### Finding the biaxial strain in the (111) plane at which Si (diamond) attains a chosen mean nearest-neighbour distance

Using PBEsol in VASP, I searched for the biaxial strain in the (111) plane at which the calculated mean nearest-neighbour distance of Si (diamond) equals 2.3558 Å to within 0.0006 Å. Calculations can be carried out only at the following settings: -1.5, 0, +1.5 and +3 %.

My first run used 0 % and gave a value of 2.3535 Å. The value obtained so far was too low. Since stretching a crystal usually moves its atoms apart, I chose +3 % as the next setting, which gave 2.3570 Å. A straight line through the last two runs reaches the target at about +2.0 %. The nearest available setting is +1.5 %, which gave 2.3556 Å. With this value inside the tolerance, I stopped the search after three runs in total.

For reference, I give every run in the following table, in the order in which it was performed.

```
strain (%)  mean nearest-neighbour distance (Å)
0                                        2.3535
3                                        2.3570
1.5                                      2.3556
```